### Looking for the thickness of a film with (001) faces that gives ZrTa2C3 (Immm) the wanted surface energy

Goal for ZrTa2C3 (Immm): find the thickness of a film with (001) faces at which its surface energy reaches 3.425 J/m², within 0.007 J/m². We calculate this with PET-OMat-S in UPET. The available settings are limited to 4.8, 9.6, 14.5 and 19.3 Å, and the answer must be sought among these.

At 4.8 Å the first run comes out at 3.554 J/m². Since the first run already used an extreme setting and its value was too high, the search can only move one way. 9.6 Å is next and gives 3.422 J/m². That matches 3.425 J/m² within the tolerance. Search finished.